# Share of Ni replaced by Au as a control parameter for the density of states near the Fermi level of NiSi (Pnma)

The aim was to identify the share of Ni replaced by Au at which NiSi (Pnma) has a density of states near the Fermi level of 0.289 states/eV per atom, within 0.004 states/eV per atom. To this end, PBE calculations were carried out with the unnamed plane-wave code. The search is limited to the values 0, 6.25, 12.5 and 25 %, at which calculations can be performed.

The search was started at 12.5 %, where 0.330 states/eV per atom was found. The first result is above the target, so a second point at 6.25 % was calculated to find the direction of change. A value of 0.306 states/eV per atom was obtained. A linear estimate from the previous two runs suggests 1.8 %. Accordingly, 0 % was chosen as the nearest available setting, yielding 0.291 states/eV per atom. This is within the tolerance, and the search was therefore ended.